A screen of crystals that contain magnesium for a given minimum direct gap

The aim is to find, among 13 crystals that contain magnesium, one with a minimum direct gap of 4.51 eV (tolerance 0.10 eV). Candidates are calculated one by one using PBEsol in GPAW. Earlier calculations give the following values of volume per atom for the candidates:

```
candidate           structure  volume per atom (Å³)
MgSc2O4                spinel                11.858
MgZnCdO3                   Cm                13.129
MgZn3Te4                P-43m                29.127
MgIn2S4                spinel                22.169
MgTiO3                   Imma                10.136
MgCd3TeSe3               P3m1                29.140
MgPb3Te2Se2              P3m1                37.547
MgCd2S3                 I-4m2                23.885
Mg3Se2S                  P3m1                24.898
MgZnCd2S4                  Cm                22.680
KMgF3        cubic perovskite                12.630
MgCdB4H16                Cmm2                 8.661
Lu2MgTiO6              P4/mmm                11.009
```

The choice was guided by earlier results for crystals that contain magnesium: where the volume per atom is larger, the minimum direct gap is mostly smaller. The first candidate is MgTiO3, with a minimum direct gap of 1.93 eV. As the result falls short of the target, the next candidate has a smaller volume per atom. MgCdB4H16 (8.661 Å³) yields 4.45 eV. This crystal meets the target within the tolerance, and the search finished after two runs.